At which biaxial strain in the (0001) plane does Zn2SeS (P3m1) reach a maximum zone-centre phonon frequency without LO shift of 301 cm⁻¹, within 1 cm⁻¹? This is determined by calculations with r2SCAN in GPAW. The data set contains runs at -1, 0, +1 and +2 % and at no other settings.

At 0 %, the first calculation yields 305 cm⁻¹. Too high. To find the direction, the next run is made at -1 %, giving 308 cm⁻¹. From the last two points, a straight line predicts the target at about +1.3 %. Running at +1 %, the nearest available value, gives 302 cm⁻¹. This value meets the target within the tolerance, and the search is finished after three runs.

The runs described above are listed below in the order in which they were made.

```
strain (%),"max. phonon at Γ, no LO shift (cm⁻¹)"
0,305
-1,308
1,302
```